The question was what biaxial strain in the (0001) plane brings the mean nearest-neighbour distance of CaGa2 (P6_3/mmc) to 2.84 Å, give or take 0.01 Å. I searched for the answer with PET-OMat-S in UPET 0.3.1. Runs are possible only at -1, 0, +1 and +2 %.

I began with 0 %, which gave 2.80 Å.
The last result was too low, and since stretching a crystal usually moves its atoms apart, +1 % was the sensible next setting. That run gave 2.82 Å.
A linear estimate from the two latest runs gives about +2.0 %. The nearest available setting is +2 %, and there the result was 2.84 Å.
Close enough to the target, so I stopped here.